We seek the share of F replaced by H at which NaF (rock salt) attains a bulk modulus of 48.64 GPa, within 1.00 GPa, using PBEsol calculations in Quantum ESPRESSO. Calculations are, however, available only at 0, 25, 50, 75 and 100 %, so the answer must be drawn from these settings alone.

A first calculation at 75 % produces 29.38 GPa. The result lies below the target, but one run cannot indicate the direction to move. A second run at 25 % gives 41.78 GPa. Continuing in the same direction to 0 %, one obtains 48.79 GPa. With the target met to within the tolerance, nothing further is required. The runs, interpolated, suggest that 48.64 GPa itself corresponds to approximately 0.5 %.